We ask what share of Cd replaced by Hg brings the volume per atom of Cd4Te3Se (Cm) to 35.37 Å³, allowing a deviation of 0.04 Å³. The answer is sought through calculations with PBE in CP2K 2026.2. At our disposal are runs at the settings 0, 25, 50, 75 and 100 % and at no others, and it is within this set that the answer has to be found.

We begin at 25 %, where the calculation gives 35.02 Å³. Being too low, this calls for a change of setting, but its direction cannot be told from one run. A second run at 50 % gives 35.23 Å³. Drawing a straight line through the last two points, one expects the target near 67 %. The run at 75 %, the nearest setting to this, yields 35.40 Å³. This lies within the tolerance, and the search ends here.

A complete record of the runs, listed in the order of their execution, is given in the table below.

```
share replaced (%)  volume per atom (Å³)
25                                 35.02
50                                 35.23
75                                 35.40
```